Using MACE at the MACE-MPA-0 level, we search for the strain along [0001] under uniaxial stress at which the mean nearest-neighbour distance of ScAlGaInO6 (R3) equals 1.9790 Å within 0.0009 Å. Runs could be performed exclusively at -3, -1.5, 0, +1.5 and +3 %, and no intermediate settings were considered.

An initial calculation at 0 % yields 1.9828 Å. The current value is too high. As stretching a crystal usually moves its atoms apart, the appropriate next setting is −3 %, for which the calculation returned 1.9746 Å.

A straight line through the last two runs reaches the target at approximately −1.4 %. The nearest available setting, −1.5 %, gives 1.9785 Å. This falls within the tolerance, and the search is accordingly concluded.